**Searching among crystals of space group Cm that contain phosphorus for a target effective hole mass**

Which of these 9 crystals of space group Cm that contain phosphorus has an effective hole mass of 0.28 mₑ, within 0.01 mₑ? We calculate the effective hole mass with GLLB-SC in GPAW, one candidate at a time. The structures used here had already been relaxed with another method, PBE.

Earlier calculations provide the band gap for all candidates, listed here.

| candidate | band gap (eV) |
|---|---|
| B6PN5 | 2.26 |
| Al3InP4 | 2.80 |
| Ga2B3P2N3 | 1.85 |
| Ga3As2P | 1.17 |
| Ga8SbP7 | 0.68 |
| Al2GaInP4 | 2.19 |
| Ga3InP4 | 1.71 |
| Ga4B3P7 | 1.18 |
| AlGa5P6 | 2.65 |

The search is guided by a trend seen in earlier results for crystals of space group Cm that contain phosphorus, where a larger band gap mostly goes with a larger effective hole mass.

Our first calculation is for B6PN5, with a result of 0.35 mₑ.

To bring the result down, we pick a crystal with a smaller band gap, namely Ga2B3P2N3 at 1.85 eV. The calculation gives 0.39 mₑ.

This is a reminder that band gap is only a guide. The result for Ga2B3P2N3 went the wrong way, and the search goes on. Since we are above the target, we move to a smaller band gap. The candidate is Ga3As2P (1.17 eV), and it gives 0.16 mₑ.

The linear estimate gives a band gap of about 1.52 eV. The nearest candidate left is Ga3InP4, whose band gap is 1.71 eV, and its result is 0.28 mₑ.

That is within the tolerance, so this crystal is the one we wanted.